We are looking for a minimum direct gap of 1.930 eV, within 0.200 eV, among 11 crystals that contain sulfur. The minimum direct gap is calculated for one crystal at a time, with TASK in GPAW. Keep in mind that the geometries come from an earlier relaxation with r2SCAN.

We already know the mean atomic mass of every candidate, as listed below.

```
candidate   structure  mean atomic mass (u)
Ca2SeS          P-4m2                    48
Zn5PbTe5S        P3m1                   100
MgHg3S4            Pm                    94
Ge2Sb2S5           Cm                    61
Pb2SeS           R-3m                   131
CuInS2          I-42d                    61
Ag2S             Cmcm                    83
KIrS2           P-3m1                    74
InAsS4            I-4                    53
Mg2SeS          P-4m2                    40
CdPb3Te2S2       Cmm2                   132
```

This trend holds for crystals that contain sulfur in earlier results: a higher mean atomic mass mostly comes with a smaller minimum direct gap. It helps us decide which candidate to try. Starting with CdPb3Te2S2, we get 1.053 eV. Since the result is too low, Zn5PbTe5S comes next. Its mean atomic mass of 100 u is lower. The calculation gives 1.672 eV. A straight line through the last two results puts the target at a mean atomic mass of about 87 u. Of the remaining candidates, Ag2S comes nearest (83 u), and it gives 2.063 eV. So this crystal is the one we were looking for.